Fermi velocity of crystals that contain rhenium: selection of a candidate

This section searches 10 crystals that contain rhenium for a Fermi velocity of 6.9 ×10⁵ m/s, with a tolerance of 0.1 ×10⁵ m/s. The Fermi velocity of each candidate is computed in turn with VASP at the PBE level.

From earlier calculations, the mean nearest-neighbour distance of each candidate is known. The values are given in the following table.

| candidate | structure | mean nearest-neighbour distance (Å) |
|---|---|---|
| TaRe2Mo | P2/m | 2.7172 |
| NbRe | Cmmm | 2.7601 |
| Ni2ReSn | Heusler | 2.6416 |
| VPtIrRe | Pmm2 | 2.6993 |
| RuRe | P-3m1 | 2.6715 |
| CrRe2 | P-3m1 | 2.6518 |
| ZnAgRe2 | P4/mmm | 2.6322 |
| CoRe2Si | F-43m | 2.5912 |
| RhRe | P4/mmm | 2.6932 |
| ReW3 | R-3m | 2.7286 |

For crystals that contain rhenium, earlier results indicate that the Fermi velocity is mostly higher when the mean nearest-neighbour distance is larger. This rule guided the next choice.

TaRe2Mo is calculated first. Its Fermi velocity is 5.3 ×10⁵ m/s. The value is below the target, and NbRe, with a larger mean nearest-neighbour distance of 2.7601 Å, is tried next. It gives 6.9 ×10⁵ m/s. This is the crystal being searched for, and the search ends after two runs.